To find the pressure at which BaTiO3 (cubic perovskite) attains a shortest interatomic distance of 2.015 Å, within 0.001 Å, we performed a series of PBE calculations with the unnamed code. Since runs are possible only at -1, 0, 0.9 and 2.1 GPa, the answer is restricted to these values.

The search started from 2.1 GPa, which gives a value of 2.001 Å.

It is known that pressure usually brings the atoms closer together. As the current result was too low, this pointed to 0.9 GPa as the next setting, and the run there gave 2.006 Å.

A straight line through the last two results reaches the target at about -1.26 GPa. The nearest available setting is -1 GPa, which gives 2.014 Å.

This is close enough to the target of 2.015 Å to fall within the tolerance, which ended the search.